Suppose we need the mean nearest-neighbour distance of Hf4Al2CN (P-3m1) to be 2.4312 Å, within 0.0007 Å. Calculations with PET-MAD-S 1.6 in UPET tell us which biaxial strain in the (0001) plane achieves this. Calculations are available only at the following settings: 0, +0.5, +1 and +1.5 %.

The search opens with a run at 0 %, which gives 2.4171 Å. The value so far is too low. Since stretching a crystal usually moves its atoms apart, the next setting to try is +0.5 %, which gives 2.4216 Å. Following a straight line through the previous two results leads to about +1.57 %, so the next run is at +1.5 %. It gives 2.4310 Å. That is close enough to the target of 2.4312 Å, and the search stops.